The aim is to find the strain along [001] under uniaxial stress at which Tl2BiSb (P4/mmm) attains a volume per atom of 28.948 Å³, to within 0.010 Å³. Calculations with PET-OMAD-S in UPET 0.3.1 provide the answer. Only the settings -2, -1, 0, +1 and +2 % enter the calculations, so the answer must come from among them.

Starting at 0 %, we find 29.054 Å³. The value so far is too high. Since stretching a crystal usually gives it more volume, the search moves to -2 %, which gives 28.947 Å³.

This is within the tolerance of the target value, so the search ends. Between the runs, an interpolation places the exact value of 28.948 Å³ at about -1.98 %.